A search over the pressure for a wanted lattice parameter a of CaSiO3 (cubic perovskite)

The question here is which pressure gives CaSiO3 (cubic perovskite) a lattice parameter a of 3.5396 Å, to within 0.0020 Å. Calculations with AM05, run in SIESTA 5.4.2, are used to answer it. Calculations are available only at the following settings: 0, 3, 6 and 9 GPa.

Run 1 is made at 0 GPa. It gives 3.5847 Å. So far the result is too high. It is known that pressure usually shortens the lattice parameters. The search therefore continues with 6 GPa, and the calculation returns 3.5547 Å. Assuming a straight-line dependence through the last two runs, the target would be met at about 9.0 GPa. At 9 GPa, the nearest available setting, the result is 3.5401 Å. This value satisfies the tolerance, so the protocol stops at this point.